This entry determines the share of Ca replaced by Sr at which Ca4LiGaAs4 (Cm) attains a lattice parameter b of 4.2850 Å, within a tolerance of 0.0100 Å. The calculations use PET-OMat-S and were run in UPET 0.3.1. It should be understood that results can be obtained solely at 0, 25, 50, 75 and 100 %.

The search begins at 75 %, where the value obtained is 4.3871 Å.
As the result is too high and its dependence on the setting is not yet known, a second run is carried out at 50 %. The value obtained is 4.3567 Å.
Proceeding further in the same direction, the next run is made at 25 %. It gives 4.3216 Å.
Although the change moved toward the target, it fell short, so the search proceeds further, to 0 %. The result there is 4.2632 Å.
The target of 4.2850 Å lies between the results for the neighbouring settings 0 % and 25 %, but neither result is within the tolerance. The closer of the two is 0 %, with 4.2632 Å. A straight line between the two results reaches the target at about 9 %.